# How to find the biaxial strain in the (001) plane that gives Nb2AsP (Imm2) a wanted mean nearest-neighbour distance

Here we search for the biaxial strain in the (001) plane that gives Nb2AsP (Imm2) a mean nearest-neighbour distance of 2.594 Å, with a tolerance of 0.002 Å, by running RPBE calculations in SIESTA 5.4.2. Runs are available at -1, 0, +1 and +2 % and at no other settings.

Starting at 0 %, the calculation returns 2.584 Å. It helps to recall that stretching a crystal usually moves its atoms apart. With the value too low, this points us toward +2 %, which gives 2.605 Å.

Drawing a straight line through the last two results, we expect the target near +1.0 %. We run at +1 %, the closest setting we can use, and get 2.594 Å. That result is close enough to 2.594 Å, and we can stop.